Matching a required elastic constant C11 within crystals of the Cu3Au type

I ask which of 9 crystals of the Cu3Au type has an elastic constant C11 of 311.04 GPa, within 10.00 GPa, and calculate the elastic constant C11 for one candidate at a time with MACE-MPA-0 in MACE. The following table collects the volumes per atom of the candidates, taken from earlier calculations.

```
candidate,volume per atom (Å³)
MgPb3,29.32
HfIr3,15.67
GdPt3,18.02
K3Sr,68.38
PtW3,15.72
Pd3Pt,15.42
CaPb3,30.34
VMn3,11.49
SrPb3,32.11
```

Among crystals of the Cu3Au type, a larger volume per atom has mostly gone with a lower elastic constant C11 in earlier results. I let this guide which candidate to try.

1. Beginning with HfIr3, I get 410.09 GPa.
2. Too high. I therefore pick MgPb3, whose volume per atom is larger at 29.32 Å³, and obtain 49.11 GPa.
3. A straight line through the last two results puts the target at a volume per atom of about 19.42 Å³. Of the candidates left, GdPt3 comes nearest with 18.02 Å³, and it gives 250.57 GPa.
4. That is too low, so I turn to a crystal with a smaller volume per atom: PtW3, whose volume per atom is 15.72 Å³. It gives 405.97 GPa.

The search ends without a match. From the results so far and the rule that guided the search, the wanted crystal should have a volume per atom between 15.72 Å³ and 18.02 Å³, but none of the untried candidates falls in that range. The closest result was that of GdPt3, at 250.57 GPa.